The task is to bring the volume per atom of Mn3GaFe3Bi (P-6m2) to 13.495 Å³, within 0.010 Å³, by changing the strain along [0001] under uniaxial stress. Each run is a PET-OMat-S calculation in UPET 0.3.1. The choice is limited to -3, -2, -1 and 0 %. A run at a setting in between is not possible.

We begin with 0 % and obtain 13.681 Å³.

With the value too high, and knowing that stretching a crystal usually gives it more volume, we choose −2 %. This run gives 13.499 Å³.

The result at −2 %, 13.499 Å³, lies within the tolerance. We stop after two runs.